This entry follows a search among 10 oxygen-doped crystals for a maximum gap near the Fermi level of 2.601 eV, to within 0.100 eV. Each candidate was calculated in turn with r2SCAN in the unnamed plane-wave code. Earlier calculations give the following values of change in volume per atom for the candidates.

\begin{tabular}{lrrr}
\hline
candidate & crystal structure & defect & change in volume (\%) \\
\hline
Al4GaInN6 & Cm & O-doped, cell of 48 atoms & 0.786 \\
BC2N & P222\_1 & O-doped, −0.8\% biaxial strain in the (010) plane, cell of 32 atoms & 1.085 \\
Si5PbN8 & R-3m & O-doped, cell of 28 atoms & 15.284 \\
MgGeN2 & R-3m & O-doped, cell of 28 atoms & 2.030 \\
Sc3GaN4 & R-3m & O-doped, cell of 32 atoms & -0.107 \\
Sc3AlInN5 & Cm & O-doped, cell of 30 atoms & -0.169 \\
KCSN & Pbcm & O-doped, cell of 32 atoms & -0.042 \\
In7As4P3 & R3 & O-doped, cell of 28 atoms & -2.445 \\
MgZnSi2N4 & P2\_1 & O-doped, cell of 32 atoms & 1.596 \\
ZnAl6SiN8 & Pm & O-doped, cell of 32 atoms & 1.071 \\
\hline
\end{tabular}

Earlier results for oxygen-doped crystals show that those with a larger change in volume per atom mostly have a larger maximum gap near the Fermi level. This guides the choice of the next candidate.

1. The search begins with O-doped MgGeN2, which gives 2.925 eV.
2. The result lies above the target. We therefore moved to a smaller change in volume per atom and tried O-doped Al4GaInN6 (0.786 %), which gives 2.536 eV.

That matches the target of 2.601 eV, and the search ends with this crystal.